The question here is at which pressure the volume per atom of Si4Ge5Pb2C (P3m1) reaches 20.0 Å³, within 0.1 Å³, and calculations with r2SCAN+rVV10 in the unnamed code are used to answer it. Only the settings 0, 1.5, 3, 4.5 and 6 GPa are open to calculation, which means that the value in question has to be located within this fixed set.

At 0 GPa, the starting point, the result is 21.6 Å³. It is known that pressure lowers the volume per atom. With the current value too high, this fixes the side on which the search must continue, and the run with 3 GPa returned 20.5 Å³. On a linear estimate based on the last two runs the target lies at roughly 4.4 GPa. Of the settings available, 4.5 GPa comes closest, and there the result is 20.0 Å³. This meets the target 20.0 Å³ within the tolerance, which concludes the search after three runs.

A complete record of the runs, listed in the order of their execution, is given in the table below.

```
pressure (GPa),volume per atom (Å³)
0,21.6
3,20.5
4.5,20.0
```